## Determination of the thickness of a film with (11-20) faces at which GaBAs2 (R3m) attains a specified minimum direct gap

Which thickness of a film with (11-20) faces gives GaBAs2 (R3m) a minimum direct gap of 1.028 eV, to a tolerance of 0.040 eV? Runs with PBE+D3(BJ) in GPAW 26.7.0 settle the question. The geometries were taken from an earlier relaxation with PBE. Results can be obtained at 3.7, 7.5, 11.2 and 14.9 Å and at no other setting.

The search begins at 14.9 Å, which gives 0.540 eV.

The search began at the end of the range. That first value was too low. So the remaining settings all lie on one side. Next comes 7.5 Å, which gives 1.041 eV. This falls within the tolerance of the target, so the search ends.